Screening crystals of space group Pm for a target bulk modulus

This search covers 9 crystals of space group Pm and targets a bulk modulus of 37 GPa within 5 GPa. The bulk modulus is calculated for each candidate in turn, with PET-OMat-S in UPET.

Earlier calculations give the mean nearest-neighbour distance of each candidate, listed below.

```
candidate,mean nearest-neighbour distance (Å)
CaY2Te3Se,2.9987
FeNiP,2.2217
Si7Pb,2.3967
Cd5TeSe3S,2.6683
Ti3Al2Ni3,2.5394
ZnAl2FeNi2,2.4689
ZrZnAl2N4,1.9371
NiAg5Sn2,2.8296
CoNi3Si3Ge,2.2986
```

We are guided by a trend from earlier results for crystals of space group Pm: a larger mean nearest-neighbour distance mostly comes with a lower bulk modulus. The first candidate is Si7Pb, with a bulk modulus of 73 GPa. To bring the value down, the search moves to a larger mean nearest-neighbour distance and takes Ti3Al2Ni3 (2.5394 Å), which gives 128 GPa. The result for Ti3Al2Ni3 moved away from the target, against the rule of thumb, so the mean nearest-neighbour distance is not all that counts. We continue the search. To bring the value down, the search moves to a larger mean nearest-neighbour distance and takes CaY2Te3Se (2.9987 Å), which gives 35 GPa. This is the crystal we were after, which completes the search.